Aim: find the share of W replaced by Te at which the mean nearest-neighbour distance of W3MoO12 (P4/mmm) reaches 1.8906 Å, within 0.0001 Å. Calculations with PBEsol in VASP answer this. The available settings are 0, 33.3, 66.7 and 100 %. No other setting can be run.

First run at 33.3 %. Result: 1.8953 Å.

The value so far is too high. A second run follows at 100 %, to see which way to go. Result: 1.8906 Å.

This matches 1.8906 Å within the tolerance. The search stops after two runs.